This search varies the strain along [1-100] under uniaxial stress for ZnS (wurtzite) until its density comes within 0.01 g/cm³ of 4.18 g/cm³. Each run uses PET-OMAD-S in UPET 0.3.1. Runs are possible only at -3, -1.5, 0, +1.5 and +3 %.

Starting at 0 %, the calculation returns 4.21 g/cm³.

The current result is too high. It is known that stretching a crystal usually lowers its density. This points to +3 %, which gives 4.15 g/cm³.

By a straight line through the two latest runs, the target falls at about +1.5 %. The closest setting, +1.5 %, yields 4.18 g/cm³.

That is within the tolerance. The search ends after three runs.